The goal is a crystal with a maximum zone-centre phonon frequency without LO shift of 250.97 cm⁻¹, within 10.00 cm⁻¹, from a pool of 11 crystals that contain lanthanum. Calculations with PET-MAD-S 1.6, run in UPET, check the candidates one by one.

From earlier calculations, the mean nearest-neighbour distance of each candidate is already known:

```
candidate            mean nearest-neighbour distance (Å)
LaAl2GaSb4 (Cm)                                   2.7098
LaCo2Si2 (I4/mmm)                                 2.4344
Li3La (Fm-3m)                                     3.2073
La2Pd3IrPb4 (P4mm)                                2.8380
CsLaCdN2 (Cmc2_1)                                 2.4494
La3AgIr8 (R3m)                                    2.7910
LaBi2 (Cmce)                                      3.2119
La2BiSb3 (Aem2)                                   3.1088
NaCaLaBr6 (P312)                                  2.9320
La2MgTlAg4 (P4/mmm)                               3.1119
Ba2LaNbO6 (C2/m)                                  2.1803
```

Among crystals that contain lanthanum, a larger mean nearest-neighbour distance has mostly gone with a lower maximum zone-centre phonon frequency without LO shift in earlier results, and the search uses this to pick candidates.

Calculated first, La2BiSb3 yields a maximum zone-centre phonon frequency without LO shift of 138.65 cm⁻¹.

The value is below the target, so the next choice is NaCaLaBr6, with a smaller mean nearest-neighbour distance of 2.9320 Å, and it gives 180.11 cm⁻¹.

A linear estimate from the last two results points to a mean nearest-neighbour distance near 2.6298 Å. The closest remaining candidate is LaAl2GaSb4, with 2.7098 Å, and its result is 307.22 cm⁻¹.

The last two results, taken along a straight line, suggest a mean nearest-neighbour distance of about 2.8081 Å. Among the remaining candidates, La3AgIr8 with 2.7910 Å lies closest. Its result is 231.59 cm⁻¹.

La3AgIr8 gave the closest result, 231.59 cm⁻¹, but it does not settle the question. The runs so far and the rule guiding the search suggest that the crystal in question would have a mean nearest-neighbour distance from 2.7098 Å to 2.7910 Å. No untried candidate falls within those bounds, so the search ends here without a hit.